## Screening crystals of space group P3m1 that contain arsenic for a target Young's modulus

Which of 14 crystals of space group P3m1 that contain arsenic has a Young's modulus of 93 GPa? A deviation of up to 1 GPa is accepted. The Young's modulus is computed with PET-OMAD-S in UPET, for one crystal after another. Earlier calculations give the volume per atom for every candidate. They are listed below.

| candidate | volume per atom (Å³) |
|---|---|
| AlGaBiAs | 27.0 |
| Ga5InAs6 | 23.6 |
| Ga2AsP | 21.4 |
| Al2GaIn3As6 | 25.5 |
| AlGa2As3 | 22.8 |
| Al4Ga2As3N3 | 16.1 |
| Mg2BeAsP | 17.6 |
| Al2GaAs3 | 22.9 |
| Al2AsP | 21.6 |
| AlIn2As3 | 26.4 |
| In2AsP | 26.8 |
| Ga3SbAs2 | 24.6 |
| Al4SbAs3 | 24.3 |
| Al2GaAs2N | 18.2 |

For crystals of space group P3m1 that contain arsenic, earlier results show a trend. Where the volume per atom is larger, the Young's modulus is mostly lower. The choice of candidates follows this trend. The search begins with AlIn2As3, which gives a Young's modulus of 71 GPa. The value is too low. Ga2AsP is calculated next, because its volume per atom of 21.4 Å³ is smaller. The result is 101 GPa. The last two results define a straight line in volume per atom. This line meets the target near 22.7 Å³. AlGa2As3 is nearest to that, at 22.8 Å³, and gives 93 GPa. The sought crystal has been found. No further candidates are checked.